**Search over biaxial strain in the (0001) plane for a specified mean nearest-neighbour distance of WSn3S8 (R-3m)**

At what biaxial strain in the (0001) plane does WSn3S8 (R-3m) have a mean nearest-neighbour distance of 2.5045 Å, within 0.0007 Å? This is determined by calculation, using PBE in VASP. Calculations can only be run at the following settings: -2.4, -1.6, -0.8 and 0 %.

Starting at 0 %, the value obtained is 2.5097 Å. The result stands too high, and stretching a crystal usually moves its atoms apart. On that basis −1.6 % is chosen next and gives 2.5030 Å. The results at −1.6 % and 0 % straddle the target. A run at −0.8 %, in between, gives 2.5067 Å. The bracketing settings −1.6 % and −0.8 % are neighbours, and neither brings the result within tolerance of the target, which is 2.5045 Å. Of the two, −1.6 % is closer, at 2.5030 Å. A linear fit between them meets the target at approximately −1.28 %.